# Screening crystals of space group C2/m for a target minimum direct gap

Search among 9 crystals of space group C2/m for a minimum direct gap of 3.7 eV, within 0.1 eV. Method: revTPSS in VASP 6.6.1, one candidate per run. All crystal structures come from a prior relaxation with r2SCAN.

For each candidate the mean atomic mass is known in advance:

| candidate | mean atomic mass (u) |
|---|---|
| ScGaIn2N4 | 50.04 |
| Zr3HfO8 | 48.35 |
| ZrPtSn2Se8 | 96.29 |
| Pb6SeS5 | 123.54 |
| Mg3SiGe2N6 | 27.53 |
| Mg2As2O7 | 28.22 |
| InCu7O4 | 51.97 |
| YScIn2N4 | 52.44 |
| Al2O3 | 20.39 |

Guide for the choice: in earlier results on crystals of space group C2/m, those with a higher mean atomic mass mostly had a smaller minimum direct gap. Candidate 1, ZrPtSn2Se8: minimum direct gap 0.3 eV. The value is too low. Mg2As2O7, with a lower mean atomic mass of 28.22 u, comes next and gives 3.7 eV. With a target of 3.7 eV, this crystal meets the criterion, and no further crystals are needed.